## Density of Ti (hcp) as a function of pressure

For Ti (hcp), the density is to be brought to 4.60 g/cm³, within 0.02 g/cm³, by choice of pressure. Each run is a calculation with MACE-MPA-0 in MACE 0.3.16. Admissible settings: 0, 4, 8, 12 and 16 GPa. No intermediate values can be computed.

Starting at 12 GPa gives 4.94 g/cm³.

The last result is too high, and pressure raises the density. Accordingly, 8 GPa is tried next. It yields 4.83 g/cm³.

A straight line through the last two runs reaches the target at about −0.4 GPa. The nearest available setting is 0 GPa, which gives 4.60 g/cm³.

The result lies within the tolerance, and the search stops here, after three runs.